Finding the share of Ni replaced by Co that gives Ni3PtGe4 (Pm) the wanted volume per atom

Our goal here: a volume per atom of 13.677 Å³ for Ni3PtGe4 (Pm), within 0.020 Å³, by choosing the right share of Ni replaced by Co. All runs are done with PBEsol in VASP. You can pick from 0, 33.3, 66.7 and 100 %, and no other settings are possible for the runs.

At 33.3 %, our first calculation gives 13.762 Å³. The value is above the target, but from a single run we cannot tell the direction. A second run at 100 % gives 13.583 Å³. From the last two runs, a linear estimate puts the target at roughly 65 %. We run at 66.7 %, as close as we can get, and obtain 13.681 Å³. That is close enough to 13.677 Å³, and the search ends after three runs.